The question for CdTe (rock salt) is at which biaxial strain in the (001) plane its volume per atom reaches 25.3 Å³, within 0.1 Å³. We answer it with PBEsol calculations in GPAW. The available settings are -4.5, -3, -1.5 and 0 %, and any answer must come from this list.

At 0 %, the starting point, the result is 26.8 Å³. Our current value was too high. Physics helps here: stretching a crystal usually gives it more volume. That fixes the side of the next setting, -1.5 %, and the run there gave 26.3 Å³. From a linear estimate through the last two points, the target lies near -4.5 %. We ran the closest available setting, -4.5 %, and obtained 25.3 Å³. This result is inside the tolerance, so the search is complete.